A prescribed energy above the undeformed crystal for ZnS (wurtzite) and the uniaxial strain along x required to reach it

For ZnS (wurtzite), the uniaxial strain along x is sought at which the energy above the undeformed crystal amounts to 4.3 meV/atom, with a tolerance of 0.3 meV/atom. Calculations with PBE in the unnamed code serve to find it. The settings open to calculation are restricted to -3, -2.4, -1.2 and −0.6 %.

At −3 %, the first run yields 6.8 meV/atom. The value obtained so far is too high. Since the energy rises as the crystal is deformed further, the next run is made at −1.2 %, which gives 1.1 meV/atom.

The results at −3 % and −1.2 % bracket the target. A run is therefore made at −2.4 %, between them, and yields 4.3 meV/atom. This value lies within the tolerance of the target, so the search is concluded after three runs.

The following table records all of the runs described above, in chronological order.

```
strain (%)  energy above the undeformed crystal (meV/atom)
−3                                                     6.8
−1.2                                                   1.1
−2.4                                                   4.3
```